### Finding the biaxial strain in the (100) plane at which Na2MnNiO4 (I-4m2) reaches a given volume per atom

In this exercise we look for the biaxial strain in the (100) plane at which Na2MnNiO4 (I-4m2) has a volume per atom of 9.457 Å³, within 0.020 Å³. The calculations are done with PBEsol in VASP 6.6.1. Only the settings -2.4, -1.6, -0.8 and 0 % are open to calculation, so the search proceeds over this list alone.

Starting at 0 %, we find 9.787 Å³. At this stage the value is too high. It is known that stretching a crystal usually gives it more volume, and so the setting -1.6 % should bring the value closer to the target. The run gives 9.575 Å³.

If the last two results are joined by a straight line, the target falls at about -2.49 %. We calculate at -2.4 %, the available setting nearest to it, and get 9.470 Å³. That is close enough to 9.457 Å³ to meet the tolerance, and the search is therefore finished.